### Locating the biaxial strain in the (001) plane that gives Si2GeO6 (C2) a chosen mean nearest-neighbour distance

This brief seeks the biaxial strain in the (001) plane that brings the mean nearest-neighbour distance of Si2GeO6 (C2) to 1.6121 Å within 0.0005 Å, using rigid-ion Morse in LAMMPS 22 Jul 2025. Only the following settings can be calculated: -2.4, -1.2, 0, +1.2 and +2.4 %.

The search starts at 0 %, which gives 1.6099 Å. Because stretching a crystal usually moves its atoms apart, a value that is too low points towards +1.2 %. That setting yields 1.6123 Å. The result is close enough to the target, and no further runs are needed.